We sought the crystal among 9 films with (001) faces that contain iron whose maximum atomic spin moment is 3.19 μB, within 0.09 μB. The maximum atomic spin moment was calculated for one candidate at a time with PBEsol in the unnamed plane-wave code.

The density of states near the Fermi level of each candidate is known from earlier calculations and is listed below.

| candidate | crystal structure | film | DOS within 0.2 eV of the Fermi level (states/eV per atom) |
|---|---|---|---|
| FeMoSi2(001) | – | 9 Å, Mo at the surface | 0.9 |
| FeCoMoB4(001) | – | 12 Å, Co at the surface | 0.6 |
| FeCo(001) | Imma | 11.9 Å | 0.8 |
| Fe2MoB4(001) | Immm | 12.5 Å | 0.5 |
| TaFe2MoSi4(001) | – | 9 Å, Ta at the surface | 0.7 |
| MnFeNi2(001) | – | 9 Å, Mn at the surface | 1.1 |
| AlIn2Fe4(001) | – | 10 Å, In at the surface | 0.7 |
| Mn2Fe3(001) | C2/m | 4.4 Å | 1.3 |
| FeCo2Ni2Pt(001) | – | 10 Å, Fe at the surface | 1.0 |

In earlier results for films with (001) faces that contain iron, crystals whose density of states near the Fermi level is higher mostly have a larger maximum atomic spin moment. We rely on this trend when selecting candidates.

The first candidate was AlIn2Fe4(001), with a maximum atomic spin moment of 2.31 μB.

To raise the result, the next candidate needed a higher density of states near the Fermi level. FeCo2Ni2Pt(001), with 1.0 states/eV per atom, gave 3.03 μB.

A straight line through the last two results puts the target at a density of states near the Fermi level of about 1.1 states/eV per atom. Of the remaining candidates, MnFeNi2(001) comes nearest, at 1.1 states/eV per atom, and it gave 3.22 μB.

It is therefore the crystal that was looked for. The search required three runs.